**A search of crystals of space group I4_1/amd that contain oxygen for a given Debye temperature**

Which of 11 crystals of space group I4_1/amd that contain oxygen reaches a Debye temperature of 486.09 K, within 10.00 K? Candidates are calculated one after another with MACE-MPA-0 in MACE.

The candidates and their volumes per atom, from earlier calculations:

| candidate | volume per atom (Å³) |
|---|---|
| YBiO4 | 16.2 |
| TaAlO4 | 11.0 |
| YSbO4 | 15.2 |
| BaLi2O2 | 16.3 |
| AuO2 | 14.5 |
| PdO2 | 13.0 |
| NaLaO2 | 16.6 |
| TiO2 | 11.8 |
| ZrO2 | 15.0 |
| TaGaO4 | 11.3 |
| TaBO4 | 9.0 |

For crystals of space group I4_1/amd that contain oxygen, earlier results link a larger volume per atom to a lower Debye temperature in most cases. This trend guides which candidate comes next.

1. First run: PdO2, giving 387.07 K.
2. TaGaO4 follows, chosen for its smaller volume per atom of 11.3 Å³. Result: 484.25 K.

The result lies within the tolerance, so the search stops at this crystal.